We search 10 crystals that contain selenium for a formation energy of −1.077 eV/atom, within 0.040 eV/atom, calculating one candidate at a time with PBE in VASP 6.6.1.

We already know the mean atomic mass of every candidate, as the table shows.

```
candidate           mean atomic mass (u)
MgPb4Te2Se3 (Cm)                   134.5
NaLiSe2 (P3m1)                      47.0
Mg2Cd2TeSe3 (Pmm2)                  79.7
Mg3SeS2 (P3m1)                      36.0
Au4SeS (Amm2)                      149.8
Mg6Te2SeS3 (P3m1)                   48.0
Fe3Se2S (P6_3/mmc)                  59.6
Cs2SeBr6 (Fm-3m)                    91.6
Cd3Hg3Se2S4 (P3m1)                 102.1
Pb4Te3Se (P3m1)                    161.3
```

Earlier results on crystals that contain selenium point to a trend: where the mean atomic mass is higher, the formation energy is mostly higher. This trend guides the choice.

The first candidate is Pb4Te3Se. It gives −0.350 eV/atom. That is too high, so we turn to a crystal with a lower mean atomic mass: Cs2SeBr6, with 91.6 u. It gives −1.066 eV/atom. With this crystal the search is complete after two runs, since it is the one we are looking for.